**Search among crystals that contain barium for a target formation energy**

The aim is to find, among 13 crystals that contain barium, one with a formation energy of -3.1674 eV/atom ± 0.1000 eV/atom. Candidates are calculated one by one with r2SCAN in VASP.

The candidates and their known mean atomic mass are listed here.

| candidate | mean atomic mass (u) |
|---|---|
| Ba2TiNbO6 (Fm-3m) | 51.14 |
| BaHfSb2S2 (P4mm) | 103.91 |
| BaN2 (C2/c) | 55.11 |
| Ba2TiSiO6 (Fm-3m) | 44.66 |
| BaRh2Ge2 (I4/mmm) | 97.68 |
| BaSrO4 (Pmmn) | 48.16 |
| BaCaTiO4 (I4mm) | 41.32 |
| Ba4SrSn5O15 (P4/mmm) | 58.82 |
| Ba2WMoO8 (I-4) | 56.87 |
| KBaZrNbO6 (F-43m) | 45.66 |
| Ba2WMoO6 (Fm-3m) | 65.04 |
| BaSnF6 (P2/m) | 46.25 |
| BaSrHfVO6 (F-43m) | 55.04 |

In earlier results for crystals that contain barium, mean atomic mass and formation energy mostly rise together. We pick candidates with this in mind.

1. The first candidate is BaCaTiO4. Its formation energy comes out at -3.2713 eV/atom.
2. To bring the value up, a crystal with a higher mean atomic mass is chosen. This is Ba2TiSiO6 (44.66 u), which gives -3.1686 eV/atom.

This meets the target of -3.1674 eV/atom. The search ends here.